### Search over biaxial strain in the (001) plane for a target volume per atom in Zr4ZnPt (C2/m)

This entry records the search for the biaxial strain in the (001) plane at which the volume per atom of Zr4ZnPt (C2/m) reaches 20.002 Å³, within 0.030 Å³. Each run is a PW91 calculation performed in SIESTA. Calculations are available only at the following settings: -1, 0, +1 and +2 %.

A first calculation at +1 % returns 20.423 Å³. So far the result is too high. It is known that stretching a crystal usually gives it more volume. The search therefore moves to −1 %, which yields 19.982 Å³. This is close enough to the target of 20.002 Å³ to satisfy the tolerance. The search therefore ends, having required two runs.